This section identifies which of 9 crystals of three elements has a Debye temperature of 197.0 K, within 10.0 K. The Debye temperature is calculated for one candidate at a time with PET-OMat-S in UPET. Each candidate's mean nearest-neighbour distance has been determined in earlier calculations. The values are as follows.

| candidate | structure | mean nearest-neighbour distance (Å) |
|---|---|---|
| HfTa3Si2 | Fmm2 | 2.633 |
| TiTaSi2 | R-3m | 2.549 |
| RbCdBr3 | cubic perovskite | 3.023 |
| CrFeO3 | R32 | 2.004 |
| HfCo3C | Pm-3m | 2.073 |
| ZrTa2N3 | P-6m2 | 2.251 |
| Al6As5P | P3m1 | 2.455 |
| PbAs2O6 | P-31m | 1.952 |
| LiAsSe2 | R-3m | 2.737 |

For crystals of three elements, previous results show a lower Debye temperature in most cases where the mean nearest-neighbour distance is larger. This relation directs the search. For the first candidate, TiTaSi2, the calculation gives 293.9 K. This is too high, so a crystal with a larger mean nearest-neighbour distance is taken next: LiAsSe2, whose mean nearest-neighbour distance is 2.737 Å. It gives 286.6 K. As the result exceeds the target, the next candidate has a larger mean nearest-neighbour distance. This is RbCdBr3, at 3.023 Å, which gives 159.6 K. The search ended without a match. The results so far and the rule that guided the search place the wanted crystal at a mean nearest-neighbour distance between 2.737 Å and 3.023 Å, but none of the untried candidates lies in that range. The closest result was that of RbCdBr3, at 159.6 K.